### Screening crystals of space group P4/nmm for a particular minimum direct gap

The task is to find, among 9 crystals of space group P4/nmm, one whose minimum direct gap equals 6.42 eV to within 0.20 eV. Candidates are calculated one after another with SCAN, using VASP.

The table below lists the candidates together with their mean nearest-neighbour distance, as obtained in earlier calculations.

\begin{tabular}{lr}
\hline
candidate & mean nearest-neighbour distance (Å) \\
\hline
CsLiSe & 2.988 \\
YClO & 2.513 \\
PbClF & 2.711 \\
BaClF & 2.831 \\
RbMnSb & 3.071 \\
CaClF & 2.547 \\
LaTeCl & 3.119 \\
CsMnSb & 3.115 \\
SrClF & 2.691 \\
\hline
\end{tabular}

The choice of candidates is guided by a trend seen in earlier results for crystals of space group P4/nmm, in which a larger mean nearest-neighbour distance is mostly accompanied by a smaller minimum direct gap.

The search starts with CsMnSb, which gives 0.93 eV. Since the value is too low, the next candidate should have a smaller mean nearest-neighbour distance. CaClF, with 2.547 Å, gives 6.30 eV. This is the crystal the search was meant to find, and it took two runs to reach it.